The question was which strain along [110] under uniaxial stress brings the mean nearest-neighbour distance of GeSn3C2 (I-4m2) to 2.293 Å, give or take 0.001 Å. I answered it with PBE+D3(BJ) runs in VASP. We can only run it at -2, -1, 0, +1 and +2 %.

At 0 %, the result was 2.298 Å. The value so far is too high. We know that stretching a crystal usually moves its atoms apart. So I tried -1 % next. It gives 2.296 Å. A straight line through the last two runs reaches the target at about -2.5 %. The nearest available setting is -2 %. It gave 2.293 Å. This lies within the tolerance of the target. The search took three runs.